The question is which of 12 crystals that contain zinc has a minimum direct gap of 0.95 eV, within 0.10 eV. The minimum direct gap is calculated with LAK in VASP 6.6.1, one candidate at a time. The crystal structures were relaxed with PBE before these calculations. The mean atomic mass is already known for each candidate. It is listed below.

```
candidate	structure	mean atomic mass (u)
KNaZn2F6	Fm-3m	30.7
MgZnIn4O8	F-43m	48.4
Zn4BeS5	I-4m2	43.1
Zn3Cd5Se8	Cm	86.9
Zn2P2O7	C2/m	27.7
MgZn3HgSe5	R3m	81.6
CdZnS2	R3m	60.5
ZnCdTeSe	P3m1	96.1
La2Ti3ZnO10	I-4m2	40.4
ZnSnO3	C2/m	46.4
V2Zn2O7	C2/m	31.3
ZnPb3Se4	R-3m	125.4
```

The choice of candidate relies on earlier results for crystals that contain zinc. In those results, the minimum direct gap is mostly smaller where the mean atomic mass is higher. For Zn2P2O7, the first candidate, the minimum direct gap is 4.89 eV. The value is too high. The next crystal, ZnCdTeSe, has a higher mean atomic mass of 96.1 u. The result is 1.40 eV. The last result is too high. A higher mean atomic mass should help, so ZnPb3Se4 (125.4 u) is calculated. It gives 0.96 eV. This crystal reaches 0.95 eV within the tolerance. The search stops here.